Search for the pressure that gives BaF2 (fluorite) a target lattice parameter a

The question is at which pressure the lattice parameter a of BaF2 (fluorite) reaches 6.085 Å, within 0.010 Å. Calculations with r2SCAN in GPAW answer it. Calculations can be performed at 0, 2, 4, 6 and 8 GPa and at no other setting.

The first run is made at 0 GPa. It gives 6.200 Å. The current value is too high. It is known that pressure usually shortens the lattice parameters. The next setting is chosen on that basis. The run uses 2 GPa. It gives 6.137 Å. A straight line through the last two runs reaches the target at about 3.7 GPa. The nearest available setting is 4 GPa. It gives 6.084 Å. This matches the target of 6.085 Å closely enough. The search ends.

The table that follows records each run of the procedure above in its order of execution.

| pressure (GPa) | a (Å) |
|---|---|
| 0 | 6.200 |
| 2 | 6.137 |
| 4 | 6.084 |